## Searching among crystals that contain silicon for a chosen band gap

The aim is to find which of 9 crystals that contain silicon has a band gap of 5.61 eV, within 0.20 eV. The band gap is calculated with PBEsol+D3(BJ) in Quantum ESPRESSO, one candidate at a time.

The mean nearest-neighbour distance of each candidate is already known from earlier calculations and is listed in the table below.

<table>
<tr><th>candidate</th><th>structure</th><th>mean nearest-neighbour distance (Å)</th></tr>
<tr><td>CuSi2P3</td><td>Imm2</td><td>2.210</td></tr>
<tr><td>AuSi2P3</td><td>Imm2</td><td>2.242</td></tr>
<tr><td>Cd4SiGeO8</td><td>P3m1</td><td>1.871</td></tr>
<tr><td>SiO2</td><td>Ama2</td><td>1.619</td></tr>
<tr><td>SiO2</td><td>rutile</td><td>1.762</td></tr>
<tr><td>SiC</td><td>zinc blende</td><td>1.875</td></tr>
<tr><td>Mg4SiGeO8</td><td>P3m1</td><td>1.800</td></tr>
<tr><td>SiC2N4</td><td>Pn-3m</td><td>1.274</td></tr>
<tr><td>SiO2</td><td>P6_222</td><td>1.613</td></tr>
</table>

Earlier results for crystals that contain silicon show that those with a larger mean nearest-neighbour distance mostly have a smaller band gap. This trend guides the choice of the next candidate. Starting with CuSi2P3, we obtain 0.00 eV. Since the last result is too low, SiO2 (P6_222) is chosen next for its smaller mean nearest-neighbour distance of 1.613 Å. The calculation gives 5.59 eV. This crystal is therefore the one that was looked for, and the search ends here.